For ReMoTe2S2 (Imm2) I looked for the biaxial strain in the (010) plane that gives a volume per atom of 22.432 Å³, accepting a deviation of up to 0.040 Å³. The calculations were done with r2SCAN in VASP. For this check, calculations are possible at -1, 0, +1 and +2 % only, and I cannot add intermediate settings.

Starting point: 0 %, with a result of 22.177 Å³.

Status: the value is too low. From physics, stretching a crystal usually gives it more volume. I therefore ran +2 % next, which returned 22.654 Å³.

A linear estimate from the last two points puts the target near +1.1 %. I ran the closest setting, +1 %, and got 22.428 Å³.

That meets the target within tolerance. I ended the search after three runs.